For HfPtS4 (P2/m), the biaxial strain in the (100) plane was sought at which the maximum zone-centre phonon frequency without LO shift equalled 350.9 cm⁻¹ to within 0.6 cm⁻¹. The runs used PBE+D3(BJ) in GPAW 26.7.0. Only the settings -1, 0, +1 and +2 % were available for the runs.

The search began at 0 %, which gave 346.6 cm⁻¹. The result was too low. With only one point, the direction was unknown, so +1 % was tried next, and it gave 342.6 cm⁻¹. A straight line through the last two runs reached the target at about -1.1 %. The nearest setting available was -1 %, which gave 350.5 cm⁻¹. This was within the tolerance of the target, and the search ended after three runs.